# Searching films that contain indium for a given band gap

The task is to pick, from 14 films that contain indium, a crystal whose band gap is 0.79 eV, within 0.06 eV. The band gap is computed with PBE in the unnamed code, one candidate after another. The table below lists the mean nearest-neighbour distance of each candidate, as known from earlier calculations.

| candidate | crystal structure | film | mean nearest-neighbour distance (Å) |
|---|---|---|---|
| InAuSn(001) | C2/m | 17.4 Å | 2.8694 |
| Sr4In2PN(010) | Amm2 | 9.8 Å | 2.7618 |
| GaInAsN(11-20) | R3m | 7.4 Å | 2.1755 |
| YGaIn2N4(010) | Cm | 8.9 Å | 2.0466 |
| In2Ag(101) | I4/mcm | 11.1 Å | 2.9215 |
| InBi(11-20) | NiAs type | 4.3 Å | 3.1423 |
| YScInN3(010) | Imm2 | 4.7 Å | 2.2557 |
| In2Sb(110) | – | 15 Å, Sb at the surface | 3.3305 |
| InSb(100) | I-4m2 | 11.9 Å | 3.0791 |
| InN(10-10) | wurtzite | 9.3 Å | 2.1170 |
| GaInAsP(010) | Cm | 4.1 Å | 2.3999 |
| YScAlInN4(010) | Cm | 3.5 Å | 1.9281 |
| In2TeSe(110) | P4/mmm | 15.3 Å | 2.9616 |
| In2O3(100) | C2/m | 19.3 Å | 2.0895 |

For films that contain indium, earlier results show that those with a larger mean nearest-neighbour distance mostly have a smaller band gap. That helps decide which candidate to try next. The first candidate, InBi(11-20), gives 0.00 eV. The value is below the target. A crystal with a smaller mean nearest-neighbour distance is needed, so I took Sr4In2PN(010) (mean nearest-neighbour distance of 2.7618 Å), and it gives 0.00 eV. That is too low, so the next candidate should have a smaller mean nearest-neighbour distance: GaInAsN(11-20), with 2.1755 Å. It gives 0.21 eV. This is too low. Going to a smaller mean nearest-neighbour distance leads to YGaIn2N4(010), at 2.0466 Å, which gives 0.62 eV. A straight line through the last two results puts the target at a mean nearest-neighbour distance of about 1.9932 Å. Of the remaining candidates, YScAlInN4(010) is closest, at 1.9281 Å, and it gives 1.54 eV. To sum up the five runs: the results and the search rule point to a mean nearest-neighbour distance somewhere between 1.9281 Å and 2.0466 Å for the crystal we want. Looking through the candidates not yet tried, none has a mean nearest-neighbour distance in that interval. The best result so far remains 0.62 eV, for YGaIn2N4(010).